### Biaxial strain in the (11-20) plane as a means of setting the maximum zone-centre phonon frequency without LO shift of GeSiC2 (P3m1)

We determine the biaxial strain in the (11-20) plane at which the maximum zone-centre phonon frequency without LO shift of GeSiC2 (P3m1) reaches 686 cm⁻¹ to within 4 cm⁻¹, using MACE-MPA-0 calculations performed with MACE. The set of settings at which runs were possible comprises 0, +1.2, +2.4 and +3.6 % and no others.

The search starts at 0 % and returns 762 cm⁻¹. A result that is too high at the outermost setting leaves only one direction open. The subsequent run therefore used +2.4 %, for which the value was 709 cm⁻¹. A linear estimate from the last two runs gives about +3.4 %. The nearest setting that can be used is +3.6 %, yielding 685 cm⁻¹. This falls within the tolerance, and the search is accordingly concluded.